### Crystals of space group P4/nmm that contain germanium screened by longitudinal speed of sound

Here 11 crystals of space group P4/nmm that contain germanium are searched for a longitudinal speed of sound of 4.41 km/s, within 0.07 km/s. PBEsol runs in VASP 6.6.1 take them one after another.

Below, the mean nearest-neighbour distance of each candidate, taken from earlier calculations.

| candidate | mean nearest-neighbour distance (Å) |
|---|---|
| ZrPtGe2 | 2.691 |
| MoSiGe | 2.597 |
| CoSiGe | 2.345 |
| HfGeS | 2.624 |
| NiPtGe | 2.386 |
| Mg2Ge | 2.705 |
| ZrCoGe2 | 2.535 |
| HfGeTe | 2.828 |
| WSiGe | 2.597 |
| ZrNiGe2 | 2.553 |
| HfGeSe | 2.710 |

Among crystals of space group P4/nmm that contain germanium, those with a larger mean nearest-neighbour distance mostly have a lower longitudinal speed of sound, according to earlier results. The choice follows that. A first run on HfGeS returns a longitudinal speed of sound of 5.31 km/s. To bring the value down, the next candidate has a larger mean nearest-neighbour distance: HfGeTe (2.828 Å). It returns 4.39 km/s. This is the crystal that was looked for.